One candidate at a time, calculations with MACE-MPA-0 in MACE determine the shear modulus until one of 11 crystals of space group Pm-3m gives 59 GPa within 2 GPa. For each candidate, the volume per atom is already known from earlier calculations:

```
candidate    volume per atom (Å³)
Ti3AlC                     14.326
Li8Cd4Pd3Sn                16.361
Hf4O                       17.963
As                         20.233
Sr3ZnO                     27.894
Nb3InN4                    11.545
Fe4P                       13.653
ScCo3C                     10.897
CaLi2Si                    20.216
Li12Bi3Sb                  18.619
Eu3CdO4                    15.790
```

In earlier results for crystals of space group Pm-3m, the shear modulus is mostly lower when the volume per atom is larger. The candidates are chosen with this in mind. The search starts with Li8Cd4Pd3Sn, whose shear modulus comes out at 13 GPa. The value is too low, so Nb3InN4, with a smaller volume per atom of 11.545 Å³, comes next and gives 58 GPa. This matches the target of 59 GPa, and the search ends after two runs.